Which biaxial strain in the (0001) plane puts the volume per atom of Al3Ga4P7 (R3m) where we want it

To find the biaxial strain in the (0001) plane that brings the volume per atom of Al3Ga4P7 (R3m) to 21.6 Å³ (within 0.1 Å³), I ran a series of GFN1-xTB calculations with tblite. The settings available are -1, 0, +1 and +2 %. No other values can be run.

A first calculation at 0 % comes out at 22.0 Å³. The value so far is too high. Since stretching a crystal usually gives it more volume, the next setting to try is -1 %, and that gives 21.7 Å³. That is within the tolerance, so the search stops here.